Finding the pressure that gives WMoO6 (P4/mmm) a chosen lattice parameter c

The question for WMoO6 (P4/mmm) is at which pressure its lattice parameter c reaches 7.5948 Å, within 0.0060 Å. We answer it with PBEsol calculations in VASP 6.6.1. Runs exist for 0, 3, 6 and 12 GPa and for no other settings, so the question has to be answered on this grid.

A first calculation at 12 GPa yields 7.4825 Å. Our current result is too low. We know from physics that pressure usually shortens the lattice parameters. This points to 6 GPa as the next setting, and the calculation gives 7.5373 Å.

A linear estimate based on the last two runs places the target at roughly −0.3 GPa. At 0 GPa, the closest setting we can use, the result is 7.5985 Å. The value of 7.5985 Å at 0 GPa lies within the tolerance, so the search is complete after three runs.